The aim is to find, among 9 films with (0001) faces, one with a work function of 5.148 eV to within 0.040 eV. I compute the work function for one candidate at a time using PBEsol in Quantum ESPRESSO. Earlier calculations give the mean nearest-neighbour distance for each candidate, as summarised below.

<table>
<tr><th>candidate</th><th>crystal structure</th><th>film</th><th>mean nearest-neighbour distance (Å)</th></tr>
<tr><td>Ru(0001)</td><td>hcp</td><td>6.4 Å</td><td>2.573</td></tr>
<tr><td>WPb2(0001)</td><td>P6_222</td><td>10.1 Å</td><td>2.833</td></tr>
<tr><td>Ge(0001)</td><td>hcp</td><td>12.5 Å</td><td>2.896</td></tr>
<tr><td>NbSi2(0001)</td><td>P6_222</td><td>6.6 Å</td><td>2.579</td></tr>
<tr><td>NiPt2(0001)</td><td>CdI2 type</td><td>6.5 Å</td><td>2.572</td></tr>
<tr><td>Fe3Sn(0001)</td><td>P6_3/mmc</td><td>6.4 Å</td><td>2.493</td></tr>
<tr><td>Ni(0001)</td><td>hcp</td><td>16.1 Å</td><td>2.439</td></tr>
<tr><td>Co(0001)</td><td>P6_3/mmc</td><td>13.9 Å</td><td>2.411</td></tr>
<tr><td>Ti3Pb(0001)</td><td>P6_3/mmc</td><td>7.1 Å</td><td>2.848</td></tr>
</table>

I guide the selection by a trend seen in earlier results for films with (0001) faces: a larger mean nearest-neighbour distance mostly comes with a smaller work function.

I start with NbSi2(0001), whose work function comes out as 4.146 eV. Since the value is too low, the next candidate should have a smaller mean nearest-neighbour distance. I take Co(0001) (2.411 Å), which yields 5.130 eV. This crystal is the one sought, as its value is close enough to 5.148 eV to meet the tolerance.